Search among crystals that contain scandium for a chosen band gap

Among 14 crystals that contain scandium, one is sought whose band gap lies within 0.20 eV of 0.82 eV. Candidates are calculated one after the other, using r2SCAN in the unnamed code. Below is the formation energy for every candidate. These values were calculated earlier.

```
candidate,formation energy (eV/atom)
LuScAs2O8 (I-4m2),-2.524
Y2ScInN4 (I-4m2),-1.461
La2ScInO6 (P2_1/c),-3.322
ScZr3 (Cu3Au type),0.044
ScGa2N3 (P3m1),-0.982
Sc3AlN4 (P4/mmm),-1.908
CsScWMoO8 (P3m1),-2.654
Sc2Zn4FeGe2 (I4/mmm),-0.358
Sc3AlN4 (Pm-3m),-1.878
Sc6AsN5 (P31m),-1.789
ScZn2Te3F (P-6m2),-1.155
Y3Sc4N7 (R3m),-2.044
ScCN (C2/m),-0.724
Sc3N2 (R-3m),-1.739
```

Earlier data on crystals that contain scandium link the formation energy to the band gap. A higher formation energy there mostly means a smaller band gap. This directs the search. First candidate: CsScWMoO8, with a band gap of 4.32 eV. The result is above the target. The next candidate should have a higher formation energy. ScGa2N3, at -0.982 eV/atom, gives 2.42 eV. Above the target. The search turns to ScZr3, whose formation energy is 0.044 eV/atom, a higher value. Its result is 0.00 eV. The last two points, joined by a straight line, reach the target near a formation energy of -0.304 eV/atom. Sc2Zn4FeGe2 is the nearest candidate left (-0.358 eV/atom). It gives 0.00 eV. Below the target. The search turns to ScCN, whose formation energy is -0.724 eV/atom, a lower value. Its result is 1.02 eV. This crystal is the one sought. The search ends.